Matching a required bulk modulus among crystals that contain tin

The search covers 14 crystals that contain tin for a bulk modulus of 217.37 GPa ± 4.00 GPa. Each candidate is calculated separately with rigid-ion Morse in LAMMPS. The table lists the volume per atom of every candidate, taken from earlier calculations.

| candidate | structure | volume per atom (Å³) |
|---|---|---|
| CaMgSn2O6 | R3 | 12.4 |
| GeSn3O8 | C2/m | 11.3 |
| BaSr2TiSn2O9 | P-3m1 | 13.2 |
| MgZn3Si2Sn2O12 | R3 | 10.2 |
| SiSn3O8 | P2 | 10.9 |
| Zr2GeSnO8 | Immm | 11.7 |
| Ca2TiSnO6 | P4/mmm | 12.2 |
| SnO2 | P4_2/mnm | 12.0 |
| Ba2SrSn3O9 | Cmmm | 13.8 |
| Zr2TiSnO8 | Pmma | 12.1 |
| MgZnSn4O10 | Amm2 | 12.9 |
| Ba2GeSnO6 | P4/mmm | 13.0 |
| GeSnO4 | P-42_1m | 10.6 |
| Si2GeSnO8 | Pmmm | 9.5 |

Earlier results for crystals that contain tin mostly pair a larger volume per atom with a lower bulk modulus. The next candidate is chosen on that basis.

1. MgZnSn4O10 is calculated first and gives 147.88 GPa.
2. SiSn3O8 follows, chosen for its smaller volume per atom of 10.9 Å³. Result: 215.06 GPa.

The target is met within the tolerance, and this crystal ends the search.